Setting the lattice parameter c of MgZn2O3 (Cm) by varying the share of Zn replaced by Cd

We ask at which share of Zn replaced by Cd the lattice parameter c of MgZn2O3 (Cm) reaches 8.145 Å, within 0.030 Å. We answer this with PBE calculations in VASP. Calculations are available only at 0, 25, 50, 75 and 100 %.

We begin with 50 %, which gives 7.995 Å. This value is too low. One run does not show the direction, so we try 25 %. It gives 7.941 Å. The previous step increased the distance to the target. We therefore try 100 % on the other side. The result is 8.331 Å. A linear estimate from the last two runs points to about 64 %. We run the closest available setting, 75 %. This yields 8.136 Å. This agrees with the target within the tolerance, and the search ends.